Calculations with MACE-MPA-0, performed in MACE 0.3.16, are used to find the share of Nb replaced by V that brings the volume per atom of Ta3Nb3AsP5 (Cm) to 15.80 Å³ within 0.05 Å³. The set of settings for which runs are possible is limited to 0, 33.3, 66.7 and 100 %.

A first run at 100 % gives 14.77 Å³. With the first run placed at the extreme setting and its value too low, all remaining candidates lay on one side. Of these, 66.7 % was calculated next and yielded 15.17 Å³. Assuming a linear dependence between the last two points, the target would be reached at about 14 %. At 0 %, the nearest setting available, 15.83 Å³ is obtained. This result meets the target within the tolerance. The search was accordingly concluded, three runs having been made in all.